At which biaxial strain in the (11-20) plane does WO3 (P6/mmm) have a strain normal to the plane of 0.83 %, to within 0.07 %? Calculations with PET-MAD-S 1.6 in UPET 0.3.1 are used to answer this. Runs are possible only at the following settings: -2.4, -1.2, +1.2 and +2.4 %.

The first run, at +1.2 %, gives -0.38 %. At present the value is too low. Physics tells us that a crystal that is stretched in a plane usually gets thinner across it, so -1.2 % comes next. Its result is 0.38 %.

A straight line through the last two runs reaches the target at about -2.6 %. The nearest available setting is -2.4 %, which gives 0.82 %. That is close enough to 0.83 %, and the search stops after three runs.